For ZnSe (zinc blende), the pressure yielding a mean nearest-neighbour distance of 2.426 Å to within 0.001 Å is sought. PBEsol calculations with GPAW are used for this purpose. Only the settings 0, 0.5, 1 and 2 GPa were accessible to the calculations.

An initial run at 0 GPa yields 2.438 Å.

The current value was too high. Given that pressure usually brings the atoms closer together, a run at 1 GPa was carried out, and 2.426 Å was found. The tolerance is therefore satisfied, and the search was completed after two runs.